Picking one of the crystals of four elements to match a maximum zone-centre phonon frequency without LO shift

Question: which of 12 crystals of four elements has a maximum zone-centre phonon frequency without LO shift of 345.50 cm⁻¹, within 10.00 cm⁻¹? Maximum zone-centre phonon frequency without LO shift was calculated one candidate at a time with PBEsol in GPAW.

The table lists the bulk modulus for each candidate, from previous calculations.

```json
[
  {"candidate": "GaAuHg2Te4", "structure": "I-4", "bulk modulus (GPa)": 48.25},
  {"candidate": "KNaAl2Ge2", "structure": "P4mm", "bulk modulus (GPa)": 28.22},
  {"candidate": "Rb2GaInSe4", "structure": "I-42m", "bulk modulus (GPa)": 23.19},
  {"candidate": "Mg2Hg2SeS3", "structure": "P3m1", "bulk modulus (GPa)": 55.82},
  {"candidate": "NiCuAgSn", "structure": "F-43m", "bulk modulus (GPa)": 140.45},
  {"candidate": "AlInBiP", "structure": "P3m1", "bulk modulus (GPa)": 53.17},
  {"candidate": "AlGa2SbAs2", "structure": "Imm2", "bulk modulus (GPa)": 65.86},
  {"candidate": "SrCaSbI", "structure": "P4/mmm", "bulk modulus (GPa)": 32.68},
  {"candidate": "Ba2BiPO6", "structure": "Fm-3m", "bulk modulus (GPa)": 150.11},
  {"candidate": "ZrHfSiB", "structure": "P4/mmm", "bulk modulus (GPa)": 144.24},
  {"candidate": "SnPbSeS", "structure": "Pmm2", "bulk modulus (GPa)": 47.81},
  {"candidate": "LiBiPCl", "structure": "Pmn2_1", "bulk modulus (GPa)": 30.85}
]
```

Previous results for crystals of four elements say that a higher bulk modulus mostly means a higher maximum zone-centre phonon frequency without LO shift, at least within this group. The search relies on that.

The calculated maximum zone-centre phonon frequency without LO shift of KNaAl2Ge2, the first candidate, is 321.23 cm⁻¹. That is below target. Next is SrCaSbI, with a higher bulk modulus of 32.68 GPa. Result: 168.54 cm⁻¹. The rule of thumb fails for SrCaSbI: its result is further from the target, so bulk modulus is not all that counts. Since the value is too low, a higher bulk modulus is needed. AlGa2SbAs2, with 65.86 GPa, gives 355.02 cm⁻¹. This crystal meets the target within the tolerance. Total: three runs.